Finding the biaxial strain in the (100) plane that gives CsNbWO6 (Imma) a chosen minimum direct gap

Which biaxial strain in the (100) plane gives CsNbWO6 (Imma) a minimum direct gap of 3.908 eV? A deviation of up to 0.020 eV is accepted. The minimum direct gap is calculated with r2SCANh in the unnamed code. PBEsol was used for the relaxation that preceded these calculations. The available settings are 0, +1.5, +3 and +4.5 %. No others can be computed.

At 0 %, the result is 4.091 eV. The value from the first run is too high. That run used an extreme setting, so every remaining setting lies on one side. We try +1.5 % next and get 4.042 eV. A straight line through the last two results points to +5.6 %. The nearest setting we can use is +4.5 %. It gives 3.849 eV. The linear estimate from the last two runs is about +3.6 %. We take +3 %, the nearest available, and obtain 3.944 eV. No available setting works. The results for +3 % and +4.5 % straddle the target of 3.908 eV, yet neither is within the tolerance. We report +3 %, which gives 3.944 eV. A linear estimate places the target at about +3.6 %.